Screening crystals of space group Pmn2_1 for a chosen density

We search 11 crystals of space group Pmn2_1 for one with a density of 3.873 g/cm³, within 0.100 g/cm³. Each candidate is calculated separately with r2SCAN+D4 in the unnamed code.

Known values of the mean atomic mass for the candidates:

| candidate | mean atomic mass (u) |
|---|---|
| In2PN | 69 |
| CuSiO3 | 28 |
| Li2MgSiS4 | 24 |
| CuAgAs2Te2 | 96 |
| Al2PN | 25 |
| B2PN | 17 |
| GaAlP2 | 40 |
| Ga2PN | 46 |
| MgAg2SiS4 | 50 |
| CuAgAs2S2 | 64 |
| GaAlSb2 | 85 |

Earlier results show a trend for crystals of space group Pmn2_1. A higher mean atomic mass usually comes with a higher density. We choose candidates with this in mind.

For CuAgAs2Te2, the first candidate, the density is 6.040 g/cm³. The value is above the target. We move to a lower mean atomic mass and try MgAg2SiS4 (50 u), which gives 3.854 g/cm³. This crystal fits, and the search is done after two runs.